# Tuning the uniaxial stress of GeSnO4 (Cmmm) by strain along [010] under uniaxial stress

This search looks for the strain along [010] under uniaxial stress at which GeSnO4 (Cmmm) has a uniaxial stress of -5.475 GPa, within 0.500 GPa. Each run uses PBE in CP2K 2026.2. Runs are available only at -1.5, -0.75, +0.75 and +1.5 %.

The first run, at +1.5 %, gives 4.648 GPa. So far the result is too high. Because more stretching needs more tensile stress, the search moved to -0.75 %. That run gave -2.575 GPa. A linear estimate from the last two runs puts the target near -1.65 %. The closest setting is -1.5 %, which gives -5.323 GPa. No further runs are needed. The tolerance is met.